The task is to find, among 12 films with (11-20) faces, a crystal whose electron affinity is 4.09 eV to within 0.05 eV. I run PBE calculations in Quantum ESPRESSO 7.5 for one candidate after another. Earlier calculations give the band gap of each candidate, listed in the table below.

| candidate | crystal structure | film | band gap (eV) |
|---|---|---|---|
| Ga2In3As4P(11-20) | R3m | 4.2 Å | 1.571 |
| Al2PN(11-20) | P3m1 | 10.5 Å | 0.976 |
| Ga2BiP(11-20) | R3m | 4.2 Å | 1.283 |
| Al3GaSb3As(11-20) | R3m | 4.3 Å | 1.478 |
| K5BrCl4(11-20) | R-3m | 4.6 Å | 4.246 |
| AlGaAsN(11-20) | R3m | 7.1 Å | 0.768 |
| Zn2SeS(11-20) | P3m1 | 3.9 Å | 2.899 |
| Mg2ZnHgTe4(11-20) | R3m | 9.1 Å | 1.548 |
| Y2ScAlN4(11-20) | R-3m | 4.9 Å | 0.384 |
| MgSiO3(11-20) | R3c | 7.3 Å | 3.607 |
| GeSn(11-20) | R-3m | 8.8 Å, H-capped | 0.255 |
| AlGa2InAs4(11-20) | R3m | 8.3 Å | 1.147 |

Among films with (11-20) faces, a larger band gap mostly goes with a smaller electron affinity, as earlier results show. This tells me which candidate to try. The first candidate is Al3GaSb3As(11-20). Its electron affinity comes out as 3.67 eV. To bring the value up, I go to a crystal with a smaller band gap: AlGaAsN(11-20) (0.768 eV). It gives 4.08 eV. This is the crystal I was looking for, so the search ends here.